Problem: among 10 crystals of space group P-6m2, find one with an elastic constant C11 within 10.0 GPa of 469.6 GPa. Method: LDA, in SIESTA, calculating one candidate after another.

Earlier calculations give the mean nearest-neighbour distance of each candidate, listed in the table below.

```
candidate  mean nearest-neighbour distance (Å)
BAs                                     1.9460
ZrSiC2                                  2.0124
B2PN                                    1.6841
ZrMoN2                                  2.1731
ZnSiN2                                  1.7973
WPCl                                    2.4844
CdAgN                                   2.1154
PtMoTe4                                 2.7188
Zn3Pd                                   2.5912
In2SeS                                  2.5848
```

We can be guided by a trend seen before in crystals of space group P-6m2: those with a larger mean nearest-neighbour distance mostly have a lower elastic constant C11.

1. The first candidate is PtMoTe4, and its elastic constant C11 comes out as 107.2 GPa.
2. Since the value is too low, we look for a smaller mean nearest-neighbour distance. ZnSiN2, at 1.7973 Å, gives 255.8 GPa.
3. The result is below the target. The next candidate should have a smaller mean nearest-neighbour distance, so we take B2PN (1.6841 Å) and obtain 471.9 GPa.

Since this crystal meets the target, the search is finished after three runs.